The task is to find the share of Si replaced by Sn at which the longitudinal speed of sound of Si (diamond) reaches 8.663 km/s, within 0.300 km/s, using PBEsol calculations in VASP. Only the settings 0, 37.5, 50, 75 and 100 % were available for the runs.

The search begins at 100 %, with a result of 3.542 km/s.

Starting at the edge of the range produced a result that was too low. The search therefore continues on the one remaining side with 50 %, for which the calculation gives 4.985 km/s.

The last step went the right way but not far enough, so the next run is at 37.5 %, further on. It gives 5.488 km/s.

The direction was right, the distance not. At 0 %, further on, the result is 8.701 km/s.

With this value inside the tolerance, the search stops after four runs.

Exactly 8.663 km/s would, by interpolation between the runs, correspond to about 0.4 %.